## A crystal with a target Young's modulus from a set of crystals of two elements

One candidate at a time, SevenNet-0 calculations in SevenNet give the Young's modulus of 12 crystals of two elements, until one reaches 51 GPa within 6 GPa. Earlier calculations provide the volumes per atom below for the candidates.

<table>
<tr><th>candidate</th><th>volume per atom (Å³)</th></tr>
<tr><td>Zr3Tl (Pm-3n)</td><td>23.032</td></tr>
<tr><td>Si3Ge (R3m)</td><td>21.122</td></tr>
<tr><td>TiPd (P4/mmm)</td><td>15.767</td></tr>
<tr><td>NiSb3 (Im-3)</td><td>24.562</td></tr>
<tr><td>Ni2Mo (P6_3/mmc)</td><td>12.130</td></tr>
<tr><td>Li4Mg (C2/m)</td><td>19.971</td></tr>
<tr><td>Y2S3 (P-3m1)</td><td>23.504</td></tr>
<tr><td>Pd2Pt3 (I4/mmm)</td><td>15.688</td></tr>
<tr><td>CoCu (R-3m)</td><td>11.426</td></tr>
<tr><td>Ir3Ge (I4/mcm)</td><td>14.501</td></tr>
<tr><td>TaFe2 (cubic Laves)</td><td>13.023</td></tr>
<tr><td>TaC (NiAs type)</td><td>11.761</td></tr>
</table>

The choice is guided by earlier results for crystals of two elements: where the volume per atom is larger, the Young's modulus is mostly lower.

The first candidate is TaFe2, with a Young's modulus of 131 GPa. This is too high, so a crystal with a larger volume per atom is next: TiPd, at 15.767 Å³. It gives 52 GPa. This lies within tolerance, so this crystal is the one sought.